# Finding a target bulk modulus in crystals that contain caesium

Among 11 crystals that contain caesium, we look for a bulk modulus of 21 GPa within 1 GPa. Candidates are run one after another, with PBE in GPAW 26.7.0. Earlier calculations give the mean nearest-neighbour distance of each candidate. They are listed below.

| candidate | mean nearest-neighbour distance (Å) |
|---|---|
| Cs2KGaF6 (Fm-3m) | 2.283 |
| Cs2SnI6 (Fm-3m) | 3.210 |
| Cs2AgSbBr6 (Fm-3m) | 3.070 |
| Cs2SiF6 (Fm-3m) | 2.063 |
| Cs2RbGaF6 (Fm-3m) | 2.305 |
| CsCdIF2 (Pmmm) | 2.662 |
| CsRb3H2Br2 (I4/mmm) | 3.377 |
| Cs2BrCl (C2/m) | 3.582 |
| Cs2TaCl6 (Fm-3m) | 2.719 |
| Cs2NaGaF6 (Fm-3m) | 2.250 |
| Cs2NiF6 (Fm-3m) | 2.132 |

We use a trend from earlier results for crystals that contain caesium: where the mean nearest-neighbour distance is larger, the bulk modulus is mostly lower.

For Cs2RbGaF6, the first candidate, the bulk modulus is 33 GPa. Since the result is too high, the next candidate has a larger mean nearest-neighbour distance: Cs2AgSbBr6, at 3.070 Å, giving 21 GPa. That matches 21 GPa. The search ends after two runs.